## A search among sheets that contain tellurium for a chosen ionisation energy

Here the question is which of 13 sheets that contain tellurium reaches an ionisation energy of 5.07 eV, give or take 0.10 eV. The ionisation energy is computed for one candidate at a time, with LDA in GPAW 26.7.0. All calculations start from structures previously relaxed with r2SCAN+D3(BJ). For each candidate, the band gap is available from earlier calculations:

```
candidate	form	band gap (eV)
Ga5InTe6	single layer	1.43
TeSeO6	2 layers	2.41
CrSiTe3	single layer	0.56
WTeSe	4 layers	0.68
CdMoTeO6	single layer	3.05
Hg4TeSO8	single layer	2.20
MoTeSe	3 layers	0.95
Hf2TeSeS2	single layer	0.00
Bi2TeSe2	turned 180°, Se over Se	0.82
Bi2Sb4Te9	2 layers	0.49
AlTe	2 layers	1.67
W2TeS3	2 layers	0.86
Sb2TeSe2	turned 180°, Se over Te	0.50
```

For sheets that contain tellurium, earlier results suggest that the ionisation energy is mostly higher where the band gap is larger. We use this as a guide.

1. Hg4TeSO8 is the first candidate. Its result is 7.10 eV.
2. The result lies above the target, so we pick MoTeSe, whose band gap of 0.95 eV is smaller. Its result is 5.12 eV.

The result is within the tolerance, so this is the crystal we were looking for.